## Finding a crystal with a given effective hole mass among crystals that contain tin

Below, 9 crystals that contain tin are examined one at a time until one has an effective hole mass within 0.060 mₑ of 0.433 mₑ. Each effective hole mass is calculated with PBEsol in GPAW. Earlier calculations provide the band gap for all candidates. They are collected here.

```
candidate           band gap (eV)
GeSnS4 (I-4)                  2.0
HfSi2SnO8 (Pmmm)              1.9
Si2Ge3SnN8 (Imm2)             2.2
CaMgZn2Sn2Se8 (C2)            1.3
SrGaSnH (P3m1)                0.4
ZrTiSn2O6 (R3m)               2.0
K2SnPbIBr5 (Pmmm)             0.5
MnTl4SnF12 (R-3m)             2.2
Zn4SiGeSn2N8 (P1)             1.2
```

In earlier results for crystals that contain tin, the effective hole mass was mostly larger when the band gap was larger. The next candidate is chosen with this in mind. We start with K2SnPbIBr5. Its effective hole mass is 0.067 mₑ. The value lies below the target. The next candidate, Zn4SiGeSn2N8, has a larger band gap of 1.2 eV and yields 0.441 mₑ. The search therefore ends with this crystal.